Which biaxial strain in the (001) plane brings the minimum direct gap of SiO2 (rutile) to 4.863 eV, within 0.040 eV? Calculations with PBEsol, done in VASP 6.6.1, settle this. Only the settings -1.5, 0, +1.5 and +3 % can be computed.

The first run, at +1.5 %, gives 5.078 eV.

Above the target. One point gives no direction. Second run at +3 %: 4.870 eV.

This matches 4.863 eV within the tolerance. The search stops after two runs.